The task is to find, among 12 crystals of space group P6_3mc, a crystal with an elastic constant C44 of 9.96 GPa, within 2.00 GPa. Candidates are calculated one at a time with PBEsol in Quantum ESPRESSO.

Earlier calculations give the following values of formation energy for the candidates.

| candidate | formation energy (eV/atom) |
|---|---|
| Sc2SeSO | -2.355 |
| SnC | 0.759 |
| SiC | -0.279 |
| LiRuN | -0.162 |
| VAlC2 | 0.164 |
| MgHgTe2 | -0.460 |
| NaSnAs | -0.313 |
| VInC2 | 0.672 |
| ZnHgSe2 | -0.393 |
| TiSiC2 | -0.106 |
| TiSi2C3 | -0.147 |
| LiFeN | -0.412 |

The choice of candidates follows a trend seen in earlier results for crystals of space group P6_3mc, where a higher formation energy mostly goes with a higher elastic constant C44.

For LiRuN, the first candidate, the elastic constant C44 comes out as 22.14 GPa. With the result too high, the search turns to a lower formation energy. ZnHgSe2, with -0.393 eV/atom, gives 16.76 GPa. Linear estimation from the last two results places the target near a formation energy of -0.685 eV/atom. The closest remaining candidate is MgHgTe2, at -0.460 eV/atom, which gives 10.01 GPa. The result agrees with the target of 9.96 GPa within the tolerance. The search ends with this crystal.